The biaxial strain in the (11-20) plane at which Si4SnC5 (P3m1) attains a given density

Which biaxial strain in the (11-20) plane brings the density of Si4SnC5 (P3m1) to 4.114 g/cm³, within 0.007 g/cm³, was established by successive PBE calculations with the unnamed plane-wave code. Calculations are available only at 0, +0.5, +1 and +1.5 %, so the search is confined to these settings.

The value obtained at 0 %, the starting point, is 4.166 g/cm³. Because stretching a crystal usually lowers its density, a result that is too high points to the side of the range where +1 % lies, and the run at that setting gave 4.098 g/cm³. The target lies between the results at 0 % and +1 %, so the next calculation is made at +0.5 %, between them. It gives 4.132 g/cm³. Between +0.5 % and +1 %, two adjacent settings among those available, the result passes through the target of 4.114 g/cm³ without either one falling within the tolerance. Of these, +1 % is closer, at 4.098 g/cm³, and linear interpolation suggests the target would be met at about +0.76 %.